# Determination of the share of Te replaced by S that gives CdTe (zinc blende) a specified bulk modulus

Calculations with PBEsol in VASP 6.6.1 are used to find the share of Te replaced by S at which the bulk modulus of CdTe (zinc blende) comes to 41.9 GPa, to within 1.0 GPa. Calculations are available only at 0, 25, 50, 75 and 100 %.

The search begins at 75 %, where the result is 55.5 GPa. The value lies above the target, but with only one point the direction in which to proceed is undetermined. A run at 25 % gives 45.8 GPa.

A linear estimate from the last two runs places the target at about 5 %. The run is made at 0 %, the nearest available setting, and gives 41.5 GPa. This lies within the tolerance, and no further runs are required.